At which biaxial strain in the (11-20) plane does the density of ZnCdTeSe (P3m1) come to 5.760 g/cm³, to within 0.010 g/cm³? Calculations with Stillinger-Weber in LAMMPS 22 Jul 2025 are used to answer this. Calculations are available only at the following settings: -1, 0, +1 and +2 %.

The first run, at 0 %, gives 5.700 g/cm³.

So far the result is too low. It is known that stretching a crystal usually lowers its density. The search therefore moves to −1 %, which yields 5.766 g/cm³. The result is within the tolerance, so no further run is needed. In total, two runs were made.